Using GFN1-xTB in tblite, I look for the biaxial strain in the (0001) plane at which Al2GaAs3 (P3m1) reaches a volume per atom of 22.735 Å³, within 0.020 Å³. Available settings: 0, +0.5, +1 and +1.5 %. Calculations at other settings are not possible.

My first run is at +1.5 %. It gives 22.881 Å³.

My current result is too high, and stretching a crystal usually gives it more volume. I therefore chose +1 % and obtained 22.729 Å³. This result lies within the tolerance of the target, and I stop after two runs.